Which of 12 crystals that contain gold has a volume per atom of 22.5 Å³, within 0.4 Å³, was determined by calculating the volume per atom of the candidates one by one with PBEsol in VASP 6.6.1. The candidates are listed below together with their known mean atomic mass.

| candidate | structure | mean atomic mass (u) |
|---|---|---|
| ZnAgAuGeTe4 | I-4 | 119.2 |
| CuAuPd4Sn2 | Amm2 | 115.5 |
| CuAu3Bi4 | P2/m | 186.3 |
| AuBiS2 | R-3m | 117.5 |
| InAuO2 | R-3m | 85.9 |
| Ga8AgAu | C222 | 86.3 |
| Y2AgAu | Heusler | 120.7 |
| Mn2Au | I4/mmm | 102.3 |
| Mn3Zn2Au | P-3m1 | 82.1 |
| Au4BN2Cl | P4/mmm | 107.8 |
| V2AuSbO7 | C2 | 48.4 |
| Cu5AuBr6 | P3m1 | 82.8 |

The choice of the next candidate was based on earlier results for crystals that contain gold, according to which a higher mean atomic mass is mostly accompanied by a larger volume per atom.

The first candidate was Au4BN2Cl, for which a volume per atom of 15.4 Å³ was obtained. As the value was too low, CuAu3Bi4 was taken next because of its higher mean atomic mass of 186.3 u. A value of 24.0 Å³ was obtained. This result is too high, so a crystal with a lower mean atomic mass was chosen next: Y2AgAu, whose mean atomic mass is 120.7 u. It gave 22.6 Å³. This crystal is therefore the one that was sought, and the search was ended.